### Finding the pressure that gives LiI (rock salt) the wanted mean nearest-neighbour distance

My target is a mean nearest-neighbour distance of 3.0183 Å for LiI (rock salt), with a tolerance of 0.0050 Å. I vary the pressure and calculate each setting with r2SCAN in GPAW. For this question I am limited to the settings 0, 1, 2 and 3 GPa, and I cannot place runs between them.

I started at 2 GPa, which gives 2.9369 Å. The value so far was too low. Since pressure usually brings the atoms closer together, I moved to 0 GPa, on the side this points to, and obtained 3.0150 Å. This is within the tolerance, so I stopped the search after two runs.